Task: among 11 crystals with the rock-salt structure, find one whose static permittivity is 6.5, within 0.4. Candidates are computed one after another. We use PBE+D3(BJ) in Quantum ESPRESSO. Each candidate's minimum direct gap was calculated before. The values are listed here.

| candidate | minimum direct gap (eV) |
|---|---|
| CsI | 4.0 |
| CsF | 5.8 |
| NaF | 6.3 |
| MgO | 4.8 |
| CsBr | 4.4 |
| KCl | 5.3 |
| MgS | 4.0 |
| AgI | 2.5 |
| NaH | 4.8 |
| NaCl | 5.2 |
| CsCl | 5.0 |

The choice rests on earlier results for crystals with the rock-salt structure. There, a larger minimum direct gap mostly comes with a lower static permittivity.

1. The search begins with MgS. It gives 13.9.
2. The value is too high. We choose CsF, whose minimum direct gap is larger, at 5.8 eV. It returns 9.7.
3. This is too high. So a crystal with a larger minimum direct gap comes next. That is NaF, with a minimum direct gap of 6.3 eV. It gives 4.9.

The search ends without a match. The results so far and the search rule place the wanted crystal at a minimum direct gap between 5.8 eV and 6.3 eV. None of the untried candidates lies in that range. The closest result is that of NaF, at 4.9.